### Selecting from films that contain niobium by density of states near the Fermi level

Target: a density of states near the Fermi level of 1.28 states/eV per atom, within 0.03 states/eV per atom. Candidates: 13 films that contain niobium. Method: PBEsol in VASP, one candidate per run.

Earlier calculations provide the following values of mean nearest-neighbour distance.

```
candidate        crystal structure                     film  mean nearest-neighbour distance (Å)
TiNbGe4(110)                  F222                    6.5 Å                               2.5242
NbWSi2Ge2(100)                   –   8 Å, Ge at the surface                               2.6094
NbSi2B(11-20)                  R3m                    4.7 Å                               2.1837
Nb3V(100)                     Pmma                    6.4 Å                               2.5838
NbC(001)                 rock salt                   17.8 Å                               2.1855
TaNbC2(110)                 P4/mmm                    6.7 Å                               2.1539
NbWMo2(001)                      –  10 Å, Nb at the surface                               2.6444
TiNbSi4(100)                  Pmma                    5.4 Å                               2.4780
Hf2TiNbSi4(100)                  –   7 Å, Nb at the surface                               2.4829
Ta5Nb(100)                    P2/m                   11.4 Å                               2.7104
NbW4(110)                   I4/mmm                    6.7 Å                               2.6760
Y2Nb2AgPd(110)                   –   9 Å, Ag at the surface                               2.7601
YNbPd(110)                    I4mm                    6.8 Å                               2.7023
```

In earlier results for films that contain niobium, a higher density of states near the Fermi level mostly comes with a larger mean nearest-neighbour distance. Candidates are chosen with this in mind.

First, Hf2TiNbSi4(100): the density of states near the Fermi level is 0.66 states/eV per atom. Below the target, the search moves to a larger mean nearest-neighbour distance and takes Y2Nb2AgPd(110) (2.7601 Å). This gives 1.27 states/eV per atom. The result is close enough to 1.28 states/eV per atom, so this is the crystal looked for.